Which of the films with (010) faces reaches a target density of states near the Fermi level

To identify which of 8 films with (010) faces has a density of states near the Fermi level of 0.24 states/eV per atom within 0.01 states/eV per atom, we calculate the candidates one at a time with PBE in VASP.

The following table gives the mean nearest-neighbour distance of each candidate as obtained in earlier calculations.

| candidate | crystal structure | film | mean nearest-neighbour distance (Å) |
|---|---|---|---|
| ZrHfWN3(010) | Imm2 | 6.7 Å | 2.175 |
| ZrHf2CN2(010) | Imm2 | 6.9 Å | 2.224 |
| WMoSi4(010) | P2_1/m | 9.1 Å | 2.540 |
| TiTaNbC3(010) | Imm2 | 4.4 Å | 2.139 |
| Si5SnC2(010) | Cm | 8.9 Å | 2.024 |
| Ni3P2Cl2(010) | C2/m | 6.3 Å | 2.193 |
| TeS(010) | – | 9 Å, S at the surface | 2.518 |
| NiSi(010) | Pnma | 6.8 Å | 2.271 |

We rely on earlier results for films with (010) faces, in which a larger mean nearest-neighbour distance mostly accompanies a higher density of states near the Fermi level, to select among the candidates.

1. Starting with NiSi(010), we find a density of states near the Fermi level of 0.41 states/eV per atom.
2. To bring the value down, we select Si5SnC2(010), whose mean nearest-neighbour distance of 2.024 Å is smaller, and obtain 0.24 states/eV per atom.

The result identifies this crystal as the one sought.